Ag4SO (P-43m): finding the share of Ag replaced by Cu that gives the wanted density

We want the density of Ag4SO (P-43m) to be 5.86 g/cm³, give or take 0.04 g/cm³. The setting we change is the share of Ag replaced by Cu. Each run is a PBE+U calculation in VASP 6.6.1. Pick from 0, 25, 50 and 100 %. Those are the only settings we can run.

At 0 %, the first run gives 5.98 g/cm³.
Since the first setting was at the end of the list and gave a value that is too high, the remaining settings all lie on one side. We take 50 %. The result is 5.66 g/cm³.
A straight line through the last two runs reaches the target at about 19 %. The nearest available setting is 25 %. It gives 5.86 g/cm³.
Good, that is within the tolerance. No more runs are needed.